### Using the pressure to bring the lattice parameter b of Ni3Sn4 (C2/m) to a chosen value

The question was at which pressure the lattice parameter b of Ni3Sn4 (C2/m) would reach 3.9986 Å, within 0.0090 Å, and we answered it with r2SCAN calculations in the unnamed code. Only the settings 0, 5, 10, 15 and 20 GPa are admissible for the calculations.

The first run, at 0 GPa, gave 4.0584 Å.

At this point the value was too high. We knew that pressure usually shortens the lattice parameters, so we moved to 10 GPa, which gave 3.9586 Å.

Joining the last two results with a straight line pointed to about 6.0 GPa for the target. The run at 5 GPa, the nearest available setting, gave 4.0044 Å.

So we had hit the target within the tolerance and stopped.